Here the target is a minimum direct gap of 1.78 eV, within 0.10 eV. There are 12 crystals that contain antimony to choose from. We work through them one at a time with LAK in VASP 6.6.1.

The table below gives the known mean atomic mass of each candidate.

| candidate | structure | mean atomic mass (u) |
|---|---|---|
| Al2SbAs | R3m | 62.7 |
| PbSb2O6 | P-31m | 60.7 |
| CaSb2O6 | P-31m | 42.2 |
| BaSrScSbO6 | R3 | 48.8 |
| Al2SbP | R3m | 51.7 |
| Cs2AgSbCl6 | Fm-3m | 70.8 |
| Cs2NaSbCl6 | Fm-3m | 62.3 |
| AlInSbP | P3m1 | 73.6 |
| AlSbN2 | Pmc2_1 | 44.2 |
| CoSb3 | Im-3 | 106.1 |
| Al3Sb2As | P3m1 | 66.6 |
| Mg3Sb2 | P-3m1 | 63.3 |

For crystals that contain antimony, earlier results link mean atomic mass and minimum direct gap. Where the mean atomic mass is higher, the minimum direct gap is mostly smaller. That steers the search. The first candidate is PbSb2O6. Its minimum direct gap comes out at 3.23 eV. The result is above the target. We move to AlInSbP, with a higher mean atomic mass of 73.6 u. Its result is 0.59 eV. Drawing a straight line through the last two results suggests a mean atomic mass of about 67.8 u. Next is Al3Sb2As, which comes nearest with 66.6 u. It returns 0.93 eV. The value falls short. We choose Cs2NaSbCl6 next, since its mean atomic mass, 62.3 u, is lower. It gives 3.75 eV. A straight line through the last two results puts the target at a mean atomic mass of about 65.3 u. Of the candidates left, Mg3Sb2 comes nearest, at 63.3 u, and it gave 1.74 eV. This crystal meets the target of 1.78 eV. The search is complete.